Here the task was to find, among 8 crystals that contain calcium, a crystal with a maximum zone-centre phonon frequency without LO shift of 551.98 cm⁻¹ (tolerance 20.00 cm⁻¹). We worked through them one by one with PBEsol calculations in the unnamed code.

Earlier calculations had already given us the mean nearest-neighbour distance of all the candidates. They are listed here.

```
candidate  structure  mean nearest-neighbour distance (Å)
CaBr2           Pnnm                                 2.87
CaSi            Cmcm                                 2.74
Ca4ClF7           Pm                                 2.28
CaMgBiF       P4/nmm                                 2.66
CaHfN2      I4_1/amd                                 2.21
Ca2In2O5      I4/mmm                                 2.20
CaGeO3           R-3                                 1.97
CaMgSi2O6       C2/c                                 1.73
```

The choice was guided by earlier results for crystals that contain calcium, where those with a larger mean nearest-neighbour distance mostly had a lower maximum zone-centre phonon frequency without LO shift. The first candidate was Ca4ClF7, and its maximum zone-centre phonon frequency without LO shift came out as 414.83 cm⁻¹. Since the result was below the target, we moved to a smaller mean nearest-neighbour distance and took Ca2In2O5 (2.20 Å), which gave 910.43 cm⁻¹. We drew a straight line through the last two points, which hit the target at a mean nearest-neighbour distance of about 2.26 Å. The closest remaining candidate was CaHfN2 (2.21 Å), and it came out at 551.80 cm⁻¹. That matched the target of 551.98 cm⁻¹, and the search ended after three runs.